### Tuning the mean nearest-neighbour distance of ZnS (zinc blende) by strain along [111] under uniaxial stress

The aim is to find the strain along [111] under uniaxial stress that gives ZnS (zinc blende) a mean nearest-neighbour distance of 2.349 Å, to within 0.001 Å. Runs with PBE+D3 in SIESTA settle the question. Runs are available only at the following settings: -1.5, -0.75, 0, +0.75 and +1.5 %.

The search starts at 0 %, which gives 2.346 Å. The value so far is too low. Since stretching a crystal usually moves its atoms apart, the next setting to try is +1.5 %, and it gives 2.349 Å. This is close enough to 2.349 Å, so no further runs are needed.